Search over the biaxial strain in the (001) plane for Ni3Pt (Cu3Au type), target density 12.552 g/cm³, tolerance 0.010 g/cm³. Method PBE, program VASP 6.6.1. Available settings for the runs: 0, +0.75, +1.5 and +2.25 %. No other values can be run.

Initial setting +2.25 %. Result: 12.409 g/cm³. Value too low at this point. Because stretching a crystal usually lowers its density, the correction points toward +0.75 %. Run at +0.75 %: 12.553 g/cm³. The target was 12.552 g/cm³, and this result is within tolerance. Done. Exactly 12.552 g/cm³ would lie at about +0.760 %, interpolated from the runs.